The aim is to find the biaxial strain in the (10-10) plane at which ZnS (P6_3mc) attains a density of 4.076 g/cm³ (tolerance 0.006 g/cm³). Calculations with PET-OMat-S+D3(BJ) in UPET are used to answer this. The admissible settings are limited to -0.8, 0, +0.8 and +1.6 %.

The first run, at +0.8 %, gives 4.117 g/cm³. At this stage the result is too high. It is known that stretching a crystal usually lowers its density. The search therefore moves to +1.6 %, where the value is 4.078 g/cm³. The target is thereby reached within the tolerance, which ends the search after a total of two runs.